We search 13 crystals that contain gallium for one with a band gap of 1.705 eV, within 0.100 eV. Each candidate is calculated in turn with PBEsol in GPAW. All calculations start from structures relaxed with PBE. Below, each candidate is shown with its mean atomic mass, which is known beforehand.

| candidate | structure | mean atomic mass (u) |
|---|---|---|
| ScGaO3 | R-3 | 32.5 |
| Ga3InO6 | R3 | 42.0 |
| Ga3In3As2N4 | P3m1 | 63.3 |
| ScGa2BAs4 | Pm | 61.9 |
| Sc2GaFe3 | P6_3/mmc | 54.5 |
| ScGa3O6 | R3 | 35.0 |
| ScAl2Ga2N5 | P-1 | 30.8 |
| GaIn3AsP3 | Ima2 | 72.8 |
| GaInTe2 | R-3m | 109.9 |
| Sc2GaN3 | Immm | 33.6 |
| Ga3InTe4 | I-42m | 104.3 |
| Al4GaAs2P3 | Imm2 | 42.0 |
| Al2GaAsP2 | P3m1 | 43.4 |

In earlier results for crystals that contain gallium, a higher mean atomic mass usually came with a smaller band gap. The search makes use of this.

1. The search begins with ScGa3O6. Its calculated band gap is 2.986 eV.
2. This is too high, so we go to a crystal with a higher mean atomic mass: ScGa2BAs4, whose mean atomic mass is 61.9 u. It gives 0.151 eV.
3. From the last two results, a linear estimate suggests a mean atomic mass of about 47.2 u. We take Al2GaAsP2, the nearest remaining crystal at 43.4 u, and get 1.126 eV.
4. Too low, so we pick a lower mean atomic mass. For Ga3InO6, with 42.0 u, we get 1.767 eV.

The search ends here, since this crystal is the one sought.